## Adjusting biaxial strain in the (0001) plane to obtain a given volume per atom for AlInAsP (P3m1)

I want to find the biaxial strain in the (0001) plane at which AlInAsP (P3m1) has a volume per atom of 23.75 Å³, within 0.04 Å³. For this, I run PBEsol calculations in VASP 6.6.1. My calculations are restricted to the settings -1, -0.5, 0, +0.5 and +1 %, so I cannot evaluate any value in between.

At 0 %, the first calculation yields 24.11 Å³.

So far the value is too high. It is known that stretching a crystal usually gives it more volume. I therefore choose -1 % as the next setting and obtain 23.76 Å³.

With this the target is met, and I close the search after two runs.